We look among 14 crystals that contain germanium for one with a minimum direct gap of 0.825 eV, within 0.100 eV. The minimum direct gap is calculated with PBE in CP2K, one candidate after another. We begin from the volume per atom of the candidates, taken from earlier calculations and given in the table that follows.

```
candidate  structure  volume per atom (Å³)
Si3Ge2           R3m                  21.7
Al2Ge2O7        C2/c                  11.9
HfGeN2          C2/m                  12.8
SiGe           P-6m2                  22.0
HfSi2GeO8         P3                  19.0
Ge2PbC3         P3m1                  14.6
TiGeO4          Pmmm                  10.3
Zr2HfGeO8       C222                  13.6
GeSn3O8           P2                  11.9
BaAlGeH         P3m1                  21.9
K2GeO3          C2/c                  20.0
SiGeSnS6          P2                  31.3
Si3Ge5            Cm                  22.5
Si4Ge5Sn       I-4m2                  23.5
```

For crystals that contain germanium, earlier results indicate that the minimum direct gap is mostly smaller where the volume per atom is larger. The choice of candidates follows this trend.

We begin with TiGeO4, whose minimum direct gap comes out at 1.194 eV.

This is too high, so the next candidate should have a larger volume per atom. We take Al2Ge2O7, with a volume per atom of 11.9 Å³, and obtain 3.292 eV.

For Al2Ge2O7 the value has moved the wrong way, although the volume per atom suggested otherwise. This is a reminder that the volume per atom is only a rough guide, and the search continues. Since the value is too high, we choose Si4Ge5Sn, which has a larger volume per atom of 23.5 Å³. The calculation yields 0.356 eV.

A linear estimate based on the last two points places the target at a volume per atom of roughly 21.6 Å³. We therefore calculate Si3Ge2, whose volume per atom of 21.7 Å³ is closest, and obtain 0.794 eV.

The result agrees with the target within the tolerance, so the search ends with this crystal.